Finding a set shear modulus among crystals that contain arsenic

The question is which of 12 crystals that contain arsenic reaches a shear modulus of 59.5 GPa, within 2.0 GPa. Each candidate is calculated in turn, with PBEsol in VASP.

For each candidate, earlier calculations provide the mean nearest-neighbour distance. These values are listed below.

| candidate | structure | mean nearest-neighbour distance (Å) |
|---|---|---|
| La4As3P | Pm-3m | 3.039 |
| B3BiSbAs | P3m1 | 2.176 |
| Al6SbAs3P2 | Cm | 2.424 |
| Ga2AsP | R3m | 2.379 |
| Ga3InAs2N2 | P3m1 | 2.162 |
| B4As3N | P-43m | 1.834 |
| SrPdPtAs2 | P4/nmm | 2.673 |
| Li2CuAs | P6_3/mmc | 2.493 |
| Al2GaSbAs2 | I-4m2 | 2.507 |
| Al3InAs2P2 | Pm | 2.408 |
| GaInBiAs | P-4m2 | 2.628 |
| Sr3LiAsO6 | R-3c | 2.072 |

Guide for the search: in earlier results for crystals that contain arsenic, the shear modulus is mostly lower where the mean nearest-neighbour distance is larger.

1. First candidate: Ga2AsP. Its shear modulus comes out at 48.1 GPa.
2. Too low. So the next candidate has a smaller mean nearest-neighbour distance. This is Ga3InAs2N2, at 2.162 Å. Result: 36.8 GPa.
3. The result for Ga3InAs2N2 moved away from the target. This goes against the rule of thumb. So the mean nearest-neighbour distance is not all that counts. The search goes on. A smaller mean nearest-neighbour distance is needed, and B4As3N (1.834 Å) is calculated next, returning 148.2 GPa.
4. A straight line through the last two results puts the target at a mean nearest-neighbour distance of about 2.095 Å. Closest among those left is Sr3LiAsO6 (2.072 Å), which gives 59.7 GPa.

The candidate Sr3LiAsO6 gives 59.7 GPa, which meets the target of 59.5 GPa. The search used four runs.